Here is the search for a band gap of 0.77 eV, within 0.06 eV, among 10 crystals that contain zinc. Each candidate was calculated in turn with PBEsol in Quantum ESPRESSO. I have listed the formation energy for every candidate below, as known from earlier calculations.

```
candidate	formation energy (eV/atom)
Zn3Cd3Te5S (P3m1)	-0.39
ZnFeCo2Ni4 (Pmm2)	-0.05
Zn4Te3S (Cm)	-0.45
LaZnRu2 (P6_3/mmc)	-0.12
ZnGeN2 (R3m)	-0.14
Zn2SeS (Pmn2_1)	-0.73
Zn2Pb3Se2S3 (R3m)	-0.43
ZnGa2Se4 (Aem2)	-0.60
ZnGa6SiN8 (Pm)	-0.64
ScZnTl (P6_3/mmc)	-0.27
```

The guide here was a trend from earlier results for crystals that contain zinc, in which a higher formation energy mostly comes with a smaller band gap.

LaZnRu2 came first and gave 0.00 eV.

Since the result was too low, I moved to a crystal with a lower formation energy, Zn2Pb3Se2S3 (−0.43 eV/atom), and got 0.74 eV.

Since this is within the tolerance, this crystal is the answer, found after two runs.